For Cd4Te2SeS (Pmm2), the formation energy is to reach -1.06 eV/atom, within 0.03 eV/atom. The share of Cd replaced by Mg needed for this is found with PBEsol calculations in GPAW 26.7.0. Values can be obtained at 0, 25, 50, 75 and 100 %, but not in between.

The first run, at 50 %, gives -0.75 eV/atom.

This is above the target. A second run, at 0 %, is needed to find the direction. It gives -0.47 eV/atom.

Moving this way made the value worse. So 75 %, on the other side, is tried next. It gives -0.89 eV/atom.

The result moved the right way, not far enough. The search goes on to 100 %, which gives -1.04 eV/atom.

This is within the tolerance. The search ends here.